**Which of the films that contain germanium has the wanted work function?**

In this part we want to find which of 10 films that contain germanium has a work function of 4.354 eV, within 0.030 eV. The work function is calculated for one candidate at a time with PBE in GPAW 26.7.0. Here are the mean nearest-neighbour distances of all the candidates, as found in earlier calculations.

| candidate | crystal structure | film | mean nearest-neighbour distance (Å) |
|---|---|---|---|
| NiPtGe2(010) | Pmc2_1 | 12.1 Å | 2.42 |
| MoSiGe(100) | I4mm | 8.2 Å | 2.60 |
| SnGeSiC(11-20) | R3m | 5.7 Å | 2.07 |
| TiMoSi2Ge2(100) | C2 | 8.4 Å | 2.56 |
| Ga2GeSn(100) | – | 11 Å, Ge at the surface | 2.77 |
| W3Si4Ge2(100) | Fmm2 | 6.9 Å | 2.55 |
| NbGe2(0001) | P6_222 | 9.1 Å | 2.64 |
| SrCaGe4(11-20) | – | 8 Å, Ca at the surface | 2.78 |
| ZrGe(100) | Pnma | 10.6 Å | 2.69 |
| FeGe(10-10) | P6/mmm | 11.5 Å | 2.44 |

For films that contain germanium, a larger mean nearest-neighbour distance usually goes along with a smaller work function, based on earlier results. This helped us choose the next candidate.

The first candidate is SrCaGe4(11-20), and its work function comes out as 3.990 eV.

This is too low, so next we tried a crystal with a smaller mean nearest-neighbour distance: NbGe2(0001), whose mean nearest-neighbour distance is 2.64 Å. It gives 4.218 eV.

From a straight line through the last two results, the target lies at a mean nearest-neighbour distance of about 2.56 Å. The nearest candidate left is TiMoSi2Ge2(100), with 2.56 Å, giving 4.355 eV.

So this is the crystal we were looking for.